SnSiO4 (C222_1) and its density: a scan of biaxial strain in the (001) plane

The density of SnSiO4 (C222_1) is calculated at several values of biaxial strain in the (001) plane with PET-MAD-S 1.6 in UPET 0.3.1, until it reaches 3.636 g/cm³ to within 0.009 g/cm³. Results can only be obtained for -1, 0, +1 and +2 %.

Starting at 0 %, the result is 3.571 g/cm³. At this stage the result is too low. It is known that stretching a crystal usually lowers its density, so the search moved to −1 %, which gave 3.639 g/cm³. This lies within the tolerance, so the search ends here. By interpolation, a value of exactly 3.636 g/cm³ corresponds to about −0.96 %.